# Screening crystals that contain arsenic for a specified effective hole mass

Among 8 crystals that contain arsenic, one with an effective hole mass of 0.386 mₑ, within 0.008 mₑ, was to be found. Candidates were calculated one at a time with SCAN in GPAW 26.7.0. The crystal structures had been relaxed with r2SCAN before these calculations were made.

For each candidate the band gap was known beforehand from earlier calculations, as shown in the following table.

| candidate | structure | band gap (eV) |
|---|---|---|
| GaBSbAs | R3m | 0.9 |
| Ga2InAs2P | Imm2 | 0.8 |
| B3AsP2 | Imm2 | 1.4 |
| Al5AsP4 | Cm | 1.8 |
| Al8As5P3 | Amm2 | 1.7 |
| In5AsP4 | Cm | 0.7 |
| Al4GaInAs2P4 | C2 | 1.7 |
| Ga5AsP4 | Cm | 1.7 |

The candidates were chosen with the help of earlier results for crystals that contain arsenic, in which a larger band gap mostly goes together with a larger effective hole mass. For In5AsP4, the first candidate, the effective hole mass came out as 0.130 mₑ. To bring the result up, Al5AsP4 was taken next, as its band gap of 1.8 eV is larger. It gave 0.380 mₑ. This lies within the tolerance, and the search was stopped after two runs, with this crystal as the result.